The question here is which pressure brings the volume per atom of Sc2AlInN4 (Pmmm) to 10.70 Å³, within 0.04 Å³. I ran PET-MAD-S 1.6 in UPET to find it. The available runs cover 0, 5, 10, 15 and 20 GPa and nothing in between.

Starting at 0 GPa, I obtain 10.94 Å³. At this point the value was too high, and it is known that pressure lowers the volume per atom. Following that, I tried 5 GPa, which gave 10.68 Å³. This lies close enough to the target of 10.70 Å³, and I stopped after two runs.